# Tuning the biaxial strain in the (0001) plane to reach a chosen in-plane stress in Ga2Ge3Te6 (R3m)

Take Ga2Ge3Te6 (R3m). We change its biaxial strain in the (0001) plane until the in-plane stress is -1.30 GPa, within 0.20 GPa. The calculations are rev-vdW-DF2, done in VASP. Nothing between the listed points is computed. The available settings are -2, -1, +1 and +2 %.

The first run is at -2 %. It gives -1.74 GPa. Right now we are too low. From physics, more stretching needs more tensile stress. So the next run should use -1 %. That run gives -0.83 GPa. Look at -2 % and -1 %, which sit next to each other. The target -1.30 GPa falls between their results. But neither one is close enough. Of the two, -2 % comes closest, at -1.74 GPa. Drawing a line between them, we would hit the target near -1.5 %.